# Which of the point defects in crystals that contain nitrogen has the change in volume per atom we are after?

Which of 14 point defects in crystals that contain nitrogen has a change in volume per atom of 2.00 %, to within 0.40 %? We calculate the change in volume per atom for one candidate at a time, using PBEsol in Quantum ESPRESSO. The table below lists the distance to the site's neighbours of each candidate, taken from earlier calculations.

```
candidate	crystal structure	defect	mean distance to neighbours (Å)
Ca2AuN	Cmcm	C-doped, cell of 32 atoms	2.514
Nb3RuN4	P3m1	16.7% Sn, −0.75% biaxial strain in the (0001) plane	2.906
ScN	zinc blende	6.25% Mg	2.135
Ge3N4	P6_3/m	S-doped, cell of 28 atoms	2.251
TaWMo2N4	P3m1	25% B	2.218
Y2Sc3N5	Immm	20% C	2.357
HfTi3N4	Cmmm	16.7% Zr, +1% biaxial strain in the (001) plane	2.184
Nb2CN	P-6m2	12.5% Sb	2.434
TiTaCN	R3m	Se-doped, cell of 28 atoms	2.463
LaY2N3	P-3m1	C-doped, cell of 24 atoms	2.553
In5BP2N4	P3m1	Ge-doped, cell of 36 atoms	1.925
TaNb5N6	P-6m2	20% Ti	2.173
AlGaInN3	P3m1	11.1% Cd	2.216
ZrHf5N6	C2/m	16.7% Se	2.576
```

Among point defects in crystals that contain nitrogen, a larger distance to the site's neighbours has mostly gone with a larger change in volume per atom in earlier results, and this helps us decide what to try next.

The first candidate is TaWMo2N4 with 25% B. Its change in volume per atom comes out as 2.99 %. That is too high, so we pick a crystal with a smaller distance to the site's neighbours: ScN with 6.25% Mg, whose distance to the site's neighbours is 2.135 Å. It gives −0.27 %. Using a linear estimate from the last two results, the target should lie at a distance to the site's neighbours of about 2.193 Å. The nearest candidate left is HfTi3N4 with 16.7% Zr, at 2.184 Å, which gives 1.96 %. That falls within the tolerance, so the search among the crystals is complete.